Matching a set mean nearest-neighbour distance within a group of crystals of three elements

A mean nearest-neighbour distance of 3.071 Å, within 0.040 Å, is sought among 15 crystals of three elements. Candidates are calculated one after another with MS2 in VASP 6.6.1.

For all candidates, the mean atomic mass is known in advance. The values are as follows.

```
candidate         structure  mean atomic mass (u)
SiGe5Sn2               P3m1                 78.58
Li2ZrN2               P-3m1                 26.62
LiNbO3                  R3c                 29.57
CoNi3Si8               C2/m                 38.31
TiNbN2                P-6m2                 42.20
Mg2CdN2               P-3m1                 37.81
ScGaN2                 Pmmn                 35.67
CuBiBr4                R-3m                 98.69
CdNi2Ru             Heusler                 82.72
Al3InSb4              P-43m                 85.35
TiGe3O8                Immm                 32.81
Sc3SnC                Pm-3m                 53.12
CsCdBr3    cubic perovskite                 97.01
Hg3PbTe4              Pm-3m                164.92
ZnSiN2                  R3m                 30.37
```

For crystals of three elements, earlier results link a higher mean atomic mass with a larger mean nearest-neighbour distance in most cases. The choice of the next candidate followed this rule.

The search starts with TiNbN2. The result is 2.176 Å. This is too low. A crystal with a higher mean atomic mass is next. This is Hg3PbTe4, with a mean atomic mass of 164.92 u. It gives 3.057 Å. The crystal meets the condition. The search took two runs.